### Transverse speed of sound of Si (diamond) as a function of share of Si replaced by Ge

This experiment determines, with PBEsol in GPAW, the share of Si replaced by Ge at which Si (diamond) has a transverse speed of sound within 0.1 km/s of 3.8 km/s. No setting other than 0, 25, 50, 75 and 100 % can be used in the runs.

The first run is made at 100 % and gives 3.0 km/s.

Since the result at the extreme setting was already too low, the search continues on the one remaining side with 50 %, which gives 3.8 km/s. The result agrees with the target of 3.8 km/s to within the tolerance, so the search is complete after two runs.